Search over share of Si replaced by Ge for FeSi (P2_13), target volume per atom 11.41 Å³ within 0.06 Å³, using PBEsol in the unnamed code. Settings other than 0, 12.5, 50 and 75 % cannot be run.

Beginning at 12.5 %: 10.84 Å³. Below target, direction unknown. Second run at 0 %: 10.67 Å³. A straight line through the last two results points to about 54 %. 50 % is the nearest setting and gives 11.45 Å³. The target of 11.41 Å³ is met within tolerance, so the search stops here.

Each run made so far appears below, in the order it was made.

| share replaced (%) | volume per atom (Å³) |
|---|---|
| 12.5 | 10.84 |
| 0 | 10.67 |
| 50 | 11.45 |